Which crystal fits? A target ionisation energy among films with (110) faces

We search 9 films with (110) faces for an ionisation energy of 5.00 eV, within 0.10 eV. Each candidate needs its own calculation. These use PBE in GPAW 26.7.0. These calculations start from structures relaxed with PBEsol. The table below lists the band gap of each candidate from earlier calculations.

```
candidate       crystal structure                     film  band gap (eV)
SiC(110)              zinc blende         13.9 Å, H-capped            1.7
SnSiO4(110)                C222_1                   15.3 Å            2.6
In5Sb2As3(110)                  –  11 Å, Sb at the surface            0.4
CdSnAs2(110)                I-42d                    8.6 Å            0.6
Cd2As2O7(110)                C2/m                    5.5 Å            2.0
InAs(110)             zinc blende                   12.9 Å            0.6
MgCdS2(110)                P4/mmm                   13.3 Å            0.2
GaPO4(110)                 C222_1                    9.9 Å            4.0
InAlN2(110)                 I-42d                   10.0 Å            1.1
```

The choice is guided by earlier results for films with (110) faces. In those, the band gap and the ionisation energy mostly increase together. A larger band gap therefore points to a higher ionisation energy.

1. We begin with Cd2As2O7(110), which gives 7.30 eV.
2. We are above the target. Next is In5Sb2As3(110), with a smaller band gap of 0.4 eV. Its result is 4.45 eV.
3. We are below the target. Next is InAlN2(110), with a larger band gap of 1.1 eV. Its result is 5.30 eV.
4. Too high. We move to a smaller band gap and choose CdSnAs2(110) (0.6 eV). The result is 4.91 eV.

The tolerance is met. We have found the crystal we were looking for.